Using RPBE in Quantum ESPRESSO 7.5, calculate the density of 11 crystals that contain oxygen one by one until one comes to 6.32 g/cm³ within 0.10 g/cm³. Each candidate's mean atomic mass, known beforehand, is listed below.

```
candidate  structure  mean atomic mass (u)
La2O3          P-3m1                    65
ZnO         wurtzite                    41
NaYO2       I4_1/amd                    36
SiO2          rutile                    20
MgZnO2         P-4m2                    30
MgZnAl4O8      F-43m                    23
Li2TaSbO6       P4/m                    41
LiTaO3           R3c                    47
Ga2CdO4       spinel                    45
WGeO4          I-4m2                    53
LuTaO4         P-4m2                    70
```

Past results for crystals that contain oxygen: where the mean atomic mass is higher, the density is mostly higher too. Choosing candidates on that basis. First candidate: SiO2, density 4.08 g/cm³. That is below the target. Moved to a higher mean atomic mass with ZnO, at 41 u. Result: 5.25 g/cm³. The last two results, joined by a straight line, meet the target at a mean atomic mass of about 60 u. Of the remaining crystals, La2O3 (65 u) is closest. It gives 6.32 g/cm³. Match found: this is the crystal that was looked for. Search closed.